I am looking for the biaxial strain in the (001) plane at which the volume per atom of W4Se5S3 (Pm) comes to 19.093 Å³ (within 0.050 Å³), using rev-vdW-DF2 in VASP. I can only run calculations at the following settings: -1.6, -0.8, 0, +0.8 and +1.6 %.

My first calculation was at 0 %. The result is 19.593 Å³. The value so far was too high. Since stretching a crystal usually gives it more volume, I moved to -0.8 %, on the side this points to, and obtained 19.350 Å³. Drawing a straight line through the last two results, I estimate the target at roughly -1.65 %. I ran the closest available setting, -1.6 %, and got 19.111 Å³. This meets the target within the tolerance, so I concluded the search after three runs.